### Determination of the pressure that yields a prescribed minimum direct gap in CaO (rock salt)

Calculations with PBE+D3 in SIESTA are used to find the pressure for which CaO (rock salt) attains a minimum direct gap of 3.87 eV, to within 0.01 eV. The settings considered here are restricted to 0, 5, 10, 15 and 20 GPa.

At 0 GPa, a value of 4.00 eV is obtained.

Since the result at the outermost setting already exceeded the target, only settings on one side were left. The calculation was then repeated with 10 GPa, which gave 3.94 eV.

A straight line through the last two runs reaches the target at about 21.7 GPa. The nearest available setting, 20 GPa, gives 3.86 eV.

The target is thus reached within the tolerance, and the search was completed after three runs.